At which strain along [001] under uniaxial stress does the band gap of SnPbO3 (Amm2) come to 1.58 eV, within 0.01 eV? Calculations with r2SCAN in VASP 6.6.1 are used to answer this. The crystal structures had been relaxed with PBE before these calculations. Only the settings -3, -2, -1 and 0 % were available for the runs.

Starting at 0 %, the calculation gives 1.51 eV. A value below the target came from the very first run, which used an extreme setting. Only the settings on the opposite side are left, and -1 % is tried next, giving 1.58 eV. That result lies close enough to 1.58 eV, so no further run is needed.